The task is to find the biaxial strain in the (111) plane at which SrGeO3 (cubic perovskite) has a mean nearest-neighbour distance of 2.007 Å, to within 0.003 Å. The answer is sought through PBEsol+D3(BJ) calculations in Quantum ESPRESSO. The available runs are limited to the settings -3.6, -2.4, -1.2 and 0 %.

The search begins at -1.2 %, which gives 2.031 Å. The value so far is too high. Since stretching a crystal usually moves its atoms apart, the next setting is -2.4 %, which gives 2.016 Å. The straight line through the two most recent results meets the target at about -3.1 %. The nearest possible setting is -3.6 %, and it gives 2.001 Å. No available setting meets the target. Settings -3.6 % and -2.4 % are adjacent and bracket 2.007 Å, yet both miss it by more than the tolerance. The nearer result, 2.001 Å, comes from -3.6 %, and a straight line between the two results crosses the target at roughly -3.1 %.